## Finding the biaxial strain in the (100) plane that gives CaC2 (I4/mmm) a chosen maximum zone-centre phonon frequency without LO shift

This section describes a search for the biaxial strain in the (100) plane that brings the maximum zone-centre phonon frequency without LO shift of CaC2 (I4/mmm) to 1834 cm⁻¹, within a tolerance of 1 cm⁻¹. All runs used PBEsol in SIESTA. Only the settings 0, +0.8, +1.6 and +2.4 % are accessible in these calculations.

We started at 0 %, which gives 1848 cm⁻¹. Because the first run was made at an extreme setting and its value came out too high, the search can move in one direction only. With +0.8 %, the result is 1841 cm⁻¹. A straight line through the last two runs reaches the target at about +1.60 %. The nearest available setting is +1.6 %, which gives 1835 cm⁻¹. That result lies within the tolerance, so the search stops after three runs.